# Biaxial strain in the (001) plane required for a target strain normal to the plane in ZrHfMo2N4 (Pmm2)

We want to find the biaxial strain in the (001) plane that brings the strain normal to the plane of ZrHfMo2N4 (Pmm2) to 1.4 %, within 0.2 %. The strain normal to the plane is calculated with SevenNet-0, using SevenNet. Calculations can be run only at the following settings: -2, -1, +1 and +2 %.

The first run, at +1 %, gives -1.1 %. So far the result is too low. It is known that a crystal that is stretched in a plane usually gets thinner across it, and this points to -2 % as the next setting. That run gives 2.6 %.

A straight line through the last two runs reaches the target at about -1.0 %. The nearest available setting is -1 %, which gives 1.3 %. This is within the tolerance, so the search ends here after three runs.